# Tuning the formation energy of MgGeO3 (C2/c) by share of Mg replaced by Zn

At which share of Mg replaced by Zn does the formation energy of MgGeO3 (C2/c) come to −1.7862 eV/atom, within 0.0300 eV/atom? Calculations with SevenNet-l3i5, run in SevenNet, are used to settle this. The available settings are 0, 25, 50, 75 and 100 %, and runs at any other setting are not possible.

The initial run is made at 100 % and returns −1.5528 eV/atom.

With the starting setting at the edge of what is available and its result above the target, the search can only proceed in one direction. It moves to 50 %, where the calculation returns −1.8490 eV/atom.

With the target enclosed by the runs at 50 % and 100 %, a setting in between, 75 %, is chosen next. It gives −1.7004 eV/atom.

The settings 50 % and 75 % are neighbours among those available, and the target of −1.7862 eV/atom lies between their results, yet neither result falls within the tolerance. The closest is 50 %, with −1.8490 eV/atom. A straight line between the two results reaches the target at about 61 %.